## Finding a target ionisation energy among films that contain indium

Among 9 films that contain indium, which one has an ionisation energy of 4.90 eV to within 0.07 eV? We calculate the ionisation energy with TPSS in VASP 6.6.1, taking one candidate at a time. Before these calculations, the structures were relaxed with a different method, PBEsol.

As a starting point, earlier calculations supply the band gap of each candidate, summarised below.

```
candidate,crystal structure,film,band gap (eV)
In2TeS(110),Pmn2_1,7.8 Å,0.867
RbIn3Au2Te6(101),–,"8 Å, Au at the surface",1.311
Ga2InN3(100),Cmc2_1,9.9 Å,1.286
AlGaIn3As5(11-20),R3m,4.2 Å,1.704
Ga3InSbAs3(010),Cm,10.4 Å,0.690
TaInO4(001),P2/c,10.3 Å,2.963
In2Se3(110),Imm2,11.6 Å,1.371
GaInO3(100),C2/m,12.7 Å,2.005
In2Te5(100),I4/m,12.0 Å,1.101
```

Earlier results for films that contain indium show that those with a larger band gap mostly have a higher ionisation energy. We use this to guide the choice among the candidates.

The search opens with GaInO3(100), which gives 6.69 eV.

We are above the target, so a crystal with a smaller band gap comes next. For Ga3InSbAs3(010), with 0.690 eV, the value is 4.81 eV.

A linear estimate based on the last two points places the target at a band gap of roughly 0.753 eV. We therefore calculate In2TeS(110), whose band gap of 0.867 eV is closest, and obtain 5.43 eV.

Here the search stops with no hit. The rule behind the search, applied to the results gathered so far, calls for a band gap between 0.690 eV and 0.867 eV. No candidate left untried lies between these bounds. The best result obtained is still that of Ga3InSbAs3(010), which gave 4.81 eV.